# Finding a crystal with a target effective electron mass among crystals that contain zinc

Among 11 crystals that contain zinc, I looked for one with an effective electron mass of 0.50 mₑ (within 0.01 mₑ), calculating candidates one by one with PBEsol+U in VASP 6.6.1. The crystal structures had been relaxed with PBE before these calculations. The band gap of each candidate is known from earlier calculations and is listed below.

| candidate | band gap (eV) |
|---|---|
| ZnSiN2 (P3m1) | 0.95 |
| Zn2CdO3 (Cmc2_1) | 0.46 |
| Mg2Zn3Te3Se2 (R3m) | 0.73 |
| MgZn2O3 (Cmc2_1) | 1.89 |
| MgZn4CdO6 (Cm) | 0.92 |
| MgZn2Cd3O6 (Cm) | 0.42 |
| Zn3Be2Te3Se2 (R3m) | 0.89 |
| MgZnF4 (P-42_1m) | 5.23 |
| Zn5CdSeS5 (P3m1) | 1.29 |
| Zn3Cd4Te6Se (R3m) | 0.42 |
| Ca2Zn3Te3Se2 (R3m) | 0.62 |

As a guide, earlier results for crystals that contain zinc suggest that a larger band gap usually goes with a larger effective electron mass, and candidates are chosen on that basis.

The first candidate is MgZn2Cd3O6, with a calculated effective electron mass of 0.13 mₑ. The value is too low. Moving to a larger band gap, the next candidate was MgZnF4, with 5.23 eV, and it gave 0.50 mₑ. With this result, the crystal sought has been found, after two runs.